## Which strain along [110] under uniaxial stress brings Ti2N (rutile) to the wanted volume per atom?

Our target is a volume per atom of 12.164 Å³ for Ti2N (rutile), within 0.009 Å³. We vary the strain along [110] under uniaxial stress and calculate each setting with PBEsol in VASP 6.6.1. We restrict the search to 0, +0.8, +1.6 and +2.4 %, since the setup allows runs at these settings only.

At 0 %, the first calculation yields 12.043 Å³.

The last run leaves the value too low. It is known that stretching a crystal usually gives it more volume. Accordingly, the next run takes +1.6 %, giving 12.163 Å³.

This falls within the tolerance, which completes the search in two runs.